Aim: find which of 8 crystals that contain silicon has a minimum direct gap of 0.510 eV, within 0.100 eV. The minimum direct gap is calculated with PW91 in VASP, one candidate at a time. Before these calculations, the structures had been relaxed with PBE.

The table gives the known mean atomic mass of each candidate.

```
candidate,structure,mean atomic mass (u)
Mg2ZnSi3N6,Cm,23.5
Cu4SiCO6,C2,32.5
HfSiC2,R3m,57.6
Si3Ge3N8,Cc,29.6
SiO2,P4_12_12,20.0
RuSi,P2_13,64.6
Zr2Si3C5,P3m1,32.7
Si5Ge3,P3m1,44.8
```

Earlier results for crystals that contain silicon show a trend. Those with a higher mean atomic mass mostly have a smaller minimum direct gap. This guides the choice of candidates.

First candidate: Si3Ge3N8. Its minimum direct gap comes out at 3.168 eV. This is too high. The next choice is HfSiC2, whose mean atomic mass is higher, at 57.6 u. It gives 1.258 eV. The result is too high. Next is a crystal with a higher mean atomic mass: RuSi, with 64.6 u. It gives 0.319 eV. Search ended. Based on the results so far and the search rule, the wanted crystal should have a mean atomic mass between 57.6 u and 64.6 u. No untried candidate lies in this range. The closest result was that of RuSi, with 0.319 eV.